Which of 10 crystals of space group Pnma had a minimum direct gap of 2.4 eV, within 0.1 eV? We calculated one candidate after another with rVV10 in VASP. Earlier calculations had given the volume per atom for every candidate, as listed below.

```
candidate  volume per atom (Å³)
H9C14I                    10.92
SnTe                      34.28
HgO                       17.14
Se2C                      28.24
Sb2Se3                    28.96
SnSO4                     13.73
GeS                       22.15
GeTe                      29.17
SnS                       25.97
Sb2S3                     25.50
```

The choice was guided by earlier results for crystals of space group Pnma: a larger volume per atom mostly went with a smaller minimum direct gap. The search began with HgO, at 1.4 eV. Too low: the next choice was H9C14I, whose volume per atom was smaller at 10.92 Å³. The result was 2.4 eV. This was the crystal being looked for, and the search ended there.